### Pressure as a control on the density of states near the Fermi level of Cs2MnAuCl6 (P-3m1)

Which pressure gives Cs2MnAuCl6 (P-3m1) a density of states near the Fermi level of 0.31 states/eV per atom, within 0.01 states/eV per atom? We answer this with PBE calculations in Quantum ESPRESSO. The answer has to come from a fixed set of settings, because runs are possible only at 0, 2, 4, 6 and 8 GPa.

At 0 GPa, our first run yields 0.54 states/eV per atom. Our first choice is the setting at one end of the range, and the result is too high. Only one side is left to search. We continue with 4 GPa, which gives 0.38 states/eV per atom. We fit a straight line to the last two runs and read off about 5.8 GPa. The run at 6 GPa, nearest to that, gives 0.34 states/eV per atom. A straight line through the last two runs reaches the target at about 7.5 GPa. The nearest available setting is 8 GPa, which gives 0.31 states/eV per atom. The result matches 0.31 states/eV per atom within the tolerance, which ends the search.